We have been determining, by calculation with PBEsol in Quantum ESPRESSO 7.5, which pressure gives RuO2 (rutile) a lattice parameter a of 4.439 Å to within 0.004 Å. Our runs are restricted to 0, 1.5, 3 and 6 GPa, which means any answer must come from among these points.

Our starting point was 3 GPa, where the calculation gave 4.449 Å. The value obtained so far was too high, and since pressure usually shortens the lattice parameters, the search moved to 6 GPa, which gave 4.431 Å. The search ended without a setting that meets the tolerance. The target of 4.439 Å lies between the results for the neighbouring settings 3 GPa and 6 GPa, but neither comes close enough, and the nearer of the two is 6 GPa with 4.431 Å. A straight line between the two results reaches the target at about 4.7 GPa.